Candidates from crystals of space group I4mm that contain nitrogen for a required transverse speed of sound

Which of 11 crystals of space group I4mm that contain nitrogen has a transverse speed of sound of 4.8 km/s, within 0.1 km/s? The transverse speed of sound is calculated with PBEsol in VASP 6.6.1, one candidate at a time.

The table gives the mean atomic mass of every candidate, already known before the search.

\begin{tabular}{lr}
\hline
candidate & mean atomic mass (u) \\
\hline
ZrHfN2O & 62.75 \\
LuScInN3 & 62.79 \\
ZrHf2CN2 & 81.37 \\
Y2Sc4InN7 & 40.75 \\
Zr2NbCN2 & 52.56 \\
Hf2NbCN2 & 81.65 \\
ZrTiVN3 & 38.68 \\
Ti2NbCN2 & 38.11 \\
ScAlGaN3 & 30.61 \\
Hf2NbC2N & 81.32 \\
HfTiN2O & 54.07 \\
\hline
\end{tabular}

In earlier results for crystals of space group I4mm that contain nitrogen, a lower transverse speed of sound was mostly found together with a higher mean atomic mass. This steers the choice. Run 1: LuScInN3, with a transverse speed of sound of 3.9 km/s. Result below target. Next candidate Y2Sc4InN7, whose mean atomic mass of 40.75 u is lower. It gives 4.8 km/s. This crystal meets the target of 4.8 km/s. Search ended after two runs.